The biaxial strain in the (001) plane is sought at which Ba2ZrTiO6 (Amm2) has a density of 5.61 g/cm³ within 0.02 g/cm³. Each run is a PET-OMat-S calculation in UPET. Calculations are available only at -3, -1.5, 0, +1.5 and +3 %.

First run: 0 %, with 5.84 g/cm³. The current value is too high. It is known that stretching a crystal usually lowers its density, so the search moves to +1.5 % and obtains 5.72 g/cm³. A linear estimate from the last two runs puts the target near +2.9 %. The closest setting available is +3 %, which gives 5.61 g/cm³. The target 5.61 g/cm³ is met within the tolerance, which ends the search after three runs.